The aim was an effective hole mass of 1.438 mₑ for Ga2O3 (R-3c), with a tolerance of 0.007 mₑ, reached by varying the strain along [0001] under uniaxial stress. All runs were done in SIESTA at the LDA level. Runs were available for -2, -1, 0, +1 and +2 %, and only for these.

At 0 %, the starting point, the result was 1.348 mₑ. The value was below the target. With one run only the direction was unknown, so +1 % was tried next, giving 1.323 mₑ.

Since the last change went in the wrong direction, the search turned to -2 %. The result was 1.436 mₑ. This lay close enough to 1.438 mₑ, and the search was ended after three runs.